Strain along [1-100] under uniaxial stress as a means of setting the volume per atom of In2Ni3Se2 (R-3m)

The aim is to find the strain along [1-100] under uniaxial stress that brings the volume per atom of In2Ni3Se2 (R-3m) to 16.523 Å³ with a tolerance of 0.006 Å³. Calculations are carried out at the PET-OMAD-S level in UPET 0.3.1. The settings considered here are limited to -1, -0.5, 0, +0.5 and +1 %.

At 0 %, the first run returns 16.581 Å³. The result to date is too high. It is established that stretching a crystal usually gives it more volume, so the search continues with -0.5 %, for which a value of 16.553 Å³ is obtained. The last two runs, joined by a straight line, indicate a setting of about -1.04 %. The nearest available choice is -1 %, returning 16.526 Å³. As this matches 16.523 Å³ within the tolerance, the procedure is complete after three runs.